Among crystals of space group Pna2_1 that contain nitrogen: a crystal with a specified lattice parameter b

Among 13 crystals of space group Pna2_1 that contain nitrogen, the task is to find a crystal whose lattice parameter b is 6.7063 Å to within 0.0200 Å. The lattice parameter b is calculated with PBEsol, in VASP 6.6.1, candidate by candidate. The mean atomic mass of each candidate is already known and is listed below.

| candidate | mean atomic mass (u) |
|---|---|
| MgSiN2 | 20.10 |
| ZnGeN2 | 41.51 |
| InAlN2 | 42.45 |
| ScGaN2 | 35.67 |
| ZnSiN2 | 30.37 |
| GaInN2 | 53.14 |
| ZnSnN2 | 53.03 |
| ScBN2 | 20.95 |
| MnSiN2 | 27.76 |
| GaAlN2 | 31.18 |
| BeSiN2 | 16.28 |
| MgSnN2 | 42.76 |
| ScAlN2 | 24.99 |

For crystals of space group Pna2_1 that contain nitrogen, earlier data link a higher mean atomic mass to a larger lattice parameter b in most cases, and this steers the selection.

Candidate one is GaInN2: 6.7287 Å.

As the value is above the target, ZnSnN2 is chosen next for its lower mean atomic mass of 53.03 u. It yields 6.7188 Å.

ZnSnN2 meets the target with 6.7188 Å, after two runs.